Calculations with PBE in VASP 6.6.1, made for one candidate at a time, are to find which of 13 films with (11-20) faces has an electron affinity of 1.46 eV, within 0.08 eV. From earlier calculations, the band gaps of the candidates are as follows.

```
candidate         crystal structure                    film  band gap (eV)
ScAlIn2N4(11-20)                  –  7 Å, Al at the surface          1.338
BaPbSeS(11-20)                  R3m                   9.0 Å          1.956
Al5As4P(11-20)                  R3m                   4.0 Å          1.995
SrPbF4(11-20)                  R-3m                   8.4 Å          4.923
AlGaPN(11-20)                  P3m1                  10.6 Å          0.416
Mg3ZnO4(11-20)                 R-3m                   6.0 Å          1.405
Na3Ag2Cl5(11-20)               R-3m                   8.1 Å          2.662
AlB3N4(11-20)                  P3m1                   4.1 Å          1.707
LiMgH3(11-20)                   R3c                   9.9 Å          3.039
MgCd4Se5(11-20)                 R3m                   6.5 Å          1.636
TlSbTe2(11-20)                 R-3m                   9.0 Å          0.900
LaGaO3(11-20)                  R-3c                   8.4 Å          2.569
In3SbAsN(11-20)                P3m1                   4.2 Å          1.250
```

Among films with (11-20) faces, a larger band gap has mostly gone together with a smaller electron affinity in earlier results, and the choice of candidates follows this trend.

Al5As4P(11-20) is taken first, with a result of 3.71 eV.

Since the value is too high, LiMgH3(11-20) is chosen next for its larger band gap of 3.039 eV. It yields 2.37 eV.

The value exceeds the target, so the search moves to a larger band gap, taking SrPbF4(11-20) (4.923 eV). Its result is 1.43 eV.

The value of 1.43 eV for SrPbF4(11-20) meets the target, and the search ends after three runs.